The task is to find the biaxial strain in the (0001) plane that brings the minimum direct gap of AlAuO2 (P6_3/mmc) to 1.792 eV within 0.005 eV. I use PBEsol in GPAW 26.7.0 for each run. Only the following settings can be computed: -1, -0.5, 0, +0.5 and +1 %.

The first run, at −0.5 %, gives 1.741 eV.

Too low. I need a second run to see which way to move, and at +0.5 % I obtain 1.791 eV. This is within the tolerance, so the search ends here after two runs.